The question is which pressure gives SiC (R3m) a lattice parameter c of 37.755 Å, within 0.050 Å. It is answered by calculations with vdW-DF-cx, carried out in SIESTA. Calculations are available only at the following settings: 0, 5, 10 and 20 GPa.

A first calculation at 0 GPa gives 38.073 Å.

It is known that pressure usually shortens the lattice parameters. With the current value too high, the next run therefore uses 5 GPa and returns 37.783 Å.

That is close enough to 37.755 Å, and no further runs are made. In total two runs were needed.